## Finding the biaxial strain in the (001) plane that gives Nb4AsP3 (C2) a chosen mean nearest-neighbour distance

The goal is to find the biaxial strain in the (001) plane that gives Nb4AsP3 (C2) a mean nearest-neighbour distance of 2.491 Å, within 0.003 Å. Calculations with PET-OMat-S in UPET 0.3.1 are used for this. Runs are possible only at the following settings: -3, -2, -1 and 0 %.

At 0 %, the first run gives 2.556 Å. So far the result is too high. Since stretching a crystal usually moves its atoms apart, the next setting should be -2 %. The run with -2 % gives 2.514 Å. A straight line through the last two runs reaches the target at about -3.1 %. The nearest available setting is -3 %. It gives 2.490 Å. The result matches 2.491 Å within the tolerance. So the search stops after three runs.